Going through crystals of space group Imm2 that contain tin to hit a chosen volume per atom

The question is which of 11 crystals of space group Imm2 that contain tin reaches a volume per atom of 29.21 Å³, give or take 0.70 Å³. Each candidate gets its own r2SCAN calculation in the unnamed plane-wave code. The table below gives the mean atomic mass for all candidates, known in advance.

| candidate | mean atomic mass (u) |
|---|---|
| Ag7AuSn | 118.97 |
| Ge2SnC3 | 50.00 |
| GeSn | 95.67 |
| Cu2SnS3 | 57.00 |
| Cu2SnO3 | 48.97 |
| SiGe3Sn2 | 80.57 |
| HfNbSnO6 | 54.01 |
| Cu2SnTe3 | 104.77 |
| Mg2Cd2SiSnO8 | 39.16 |
| Ge3Sn2C | 77.89 |
| ZnHgSnTe3 | 127.91 |

Earlier results for crystals of space group Imm2 that contain tin show that those with a higher mean atomic mass mostly have a larger volume per atom. We can use that to guide the choice. First up is Mg2Cd2SiSnO8: 11.67 Å³. This is too low. A crystal with a higher mean atomic mass is next. This is Cu2SnTe3, with a mean atomic mass of 104.77 u. It gives 28.71 Å³. That's within the tolerance of the target, so we have found our crystal.